Adjusting the biaxial strain in the (001) plane to reach a set minimum optical phonon frequency in Al3Co (P4/mmm)

At which biaxial strain in the (001) plane does the minimum optical phonon frequency of Al3Co (P4/mmm) come to 96.30 cm⁻¹, within 0.50 cm⁻¹? This was determined from LDA calculations performed in the unnamed code. Runs are available at 0, +0.8, +1.6 and +2.4 % and at no other settings.

At 0 %, the initial run gave a value of 94.67 cm⁻¹. An extreme setting was used for the first run, and its value fell short of the target. The remaining candidates therefore all lay to one side of it. Moving to +1.6 % gave 98.89 cm⁻¹. The last two results, joined by a straight line, point to about +0.62 %. A calculation at the nearest available setting, +0.8 %, gave 96.12 cm⁻¹. The result is within the tolerance, and no further runs were needed. In total the search took three runs.

The runs set out above are listed again below, in the order in which they were completed.

| strain (%) | min. optical phonon at Γ (cm⁻¹) |
|---|---|
| 0 | 94.67 |
| 1.6 | 98.89 |
| 0.8 | 96.12 |